This page records a search among 14 crystals that contain tin for a formation energy of −0.5127 eV/atom, within 0.0700 eV/atom. Each candidate is calculated in turn with r2SCAN+D3(BJ) in the unnamed plane-wave code. For reference, mean nearest-neighbour distance is listed below for all candidates, taken from calculations made earlier.

<table>
<tr><th>candidate</th><th>mean nearest-neighbour distance (Å)</th></tr>
<tr><td>ZnSn3O4 (I4mm)</td><td>2.07</td></tr>
<tr><td>Cd2SiSnO6 (R3)</td><td>1.91</td></tr>
<tr><td>Pt3SnS8 (P-3m1)</td><td>2.41</td></tr>
<tr><td>ZrTaSn2Se8 (P2/m)</td><td>2.65</td></tr>
<tr><td>ZrHfSn4Se4S8 (Cm)</td><td>2.59</td></tr>
<tr><td>Sr2HfSnO6 (I4/m)</td><td>2.16</td></tr>
<tr><td>ZrSnTe4 (P-3m1)</td><td>2.92</td></tr>
<tr><td>ZnSnAsP (Cc)</td><td>2.42</td></tr>
<tr><td>SnSeS (P3m1)</td><td>2.63</td></tr>
<tr><td>Sn2Te3S (Fmm2)</td><td>2.61</td></tr>
<tr><td>GeSnSe2S2 (P3m1)</td><td>2.55</td></tr>
<tr><td>Sn6BiAs3 (R-3m)</td><td>2.92</td></tr>
<tr><td>ZnCuSn2O4 (P4/nmm)</td><td>2.03</td></tr>
<tr><td>LiAgAuSn (F-43m)</td><td>2.84</td></tr>
</table>

For crystals that contain tin, earlier results indicate that the formation energy is mostly higher when the mean nearest-neighbour distance is larger. This trend was applied when selecting candidates. The first candidate is ZnSn3O4, for which −1.3421 eV/atom is obtained. The value lies below the target, and a candidate with a larger mean nearest-neighbour distance is taken: Pt3SnS8 (2.41 Å), which gives −0.5508 eV/atom. The target of −0.5127 eV/atom is met within the tolerance, so this crystal is the one that was looked for.